This search looks for the biaxial strain in the (010) plane that brings the band gap of CdHg3O4 (Pm) to 0.49 eV (tolerance 0.01 eV). Calculations use optB86b-vdW in VASP 6.6.1. The available settings are limited to -2, -1, 0, +1 and +2 %, and the answer must be sought among these.

Starting point 0 %, result 0.43 eV. That falls short, but one run isn't enough to pick a direction. At −2 % we get 0.54 eV.

The linear estimate says about −1.1 %. We ran the nearest available setting, −1 %, and got 0.49 eV. Close enough to 0.49 eV, so we're done.

To keep track, the runs just described are listed here in the order they were made.

```
strain (%)  band gap (eV)
0                    0.43
−2                   0.54
−1                   0.49
```